Task: among 12 crystals of space group P-4m2, find one with a Debye temperature of 185 K, within 20 K. Method: PBEsol. Program: VASP. One candidate per run.

Earlier calculations give the mean nearest-neighbour distance of each candidate. The table lists them.

```
candidate   mean nearest-neighbour distance (Å)
HfTaC2                                    2.096
Zr2GaSb3                                  2.892
SiSnC2                                    1.982
Al2Ga2Sb3P                                2.566
Al3AsP2                                   2.389
In6SbAs2P3                                2.599
CdHgS2                                    2.532
Cd3HgTe4                                  2.813
TaW7                                      2.600
GeSn2Pb                                   2.740
In4AsP3                                   2.561
AlB3P4                                    2.030
```

Earlier results for crystals of space group P-4m2 show a trend. Those with a larger mean nearest-neighbour distance mostly have a lower Debye temperature. This guides the choice of candidates.

Run 1 is for Al3AsP2. It gives 469 K. The result is too high. Next is a crystal with a larger mean nearest-neighbour distance: Cd3HgTe4, with 2.813 Å. It gives 153 K. A linear estimate places the target near a mean nearest-neighbour distance of 2.770 Å. The next candidate is GeSn2Pb (2.740 Å), the closest of those remaining, with a result of 178 K. The result is within the tolerance. This crystal is the answer. The search took three runs.